At what biaxial strain in the (001) plane is the strain normal to the plane of Sr3Hf2O7 (I4/mmm) 0.64 %, to within 0.09 %? We find out with MACE-MPA-0+D3(BJ) calculations in MACE. Runs are possible only at -1.6, -0.8, +0.8 and +1.6 %.

A run at +1.6 % opens the search with -0.90 %. Because a crystal that is stretched in a plane usually gets thinner across it, a value that is too low calls for a step toward +0.8 %. That run yields -0.45 %. The linear estimate from the last two runs is about -1.14 %. We run at -0.8 %, the closest available setting, and get 0.47 %. The last step went the right way but not far enough, so the next run goes on to -1.6 %. It gives 0.94 %. The target, 0.64 %, falls between two neighbouring settings, -1.6 % and -0.8 %. Neither result lies within the tolerance, so no setting fits. -0.8 % comes nearest with 0.47 %. By linear interpolation, the target corresponds to about -1.09 %.